Target: a lattice parameter a of 4.530 Å for ZrHfSe4 (P-4m2), within 0.002 Å. The pressure is varied, and each run is calculated with PBEsol in VASP 6.6.1. Calculations are available only at 0, 1, 2 and 3 GPa.

The first run, at 0 GPa, gives 4.572 Å.

As the value is too high and pressure usually shortens the lattice parameters, the next run uses 1 GPa. The result is 4.557 Å.

A linear estimate from the last two runs gives about 2.8 GPa. The closest setting available is 3 GPa, which yields 4.529 Å.

The result is within tolerance, which ends the search after three runs.